Using the unnamed code at the PBEsol level, we search for the biaxial strain in the (010) plane at which the volume per atom of Si5C7 (Cm) equals 10.53 Å³ within 0.02 Å³. Runs could be performed exclusively at -1, -0.5, 0, +0.5 and +1 %, and no intermediate settings were considered.

At 0 %, the first result is 10.44 Å³.

The value obtained so far is too low. Since stretching a crystal usually gives it more volume, the next run used +0.5 %, which gave 10.53 Å³.

This falls within the tolerance, and the search is accordingly concluded.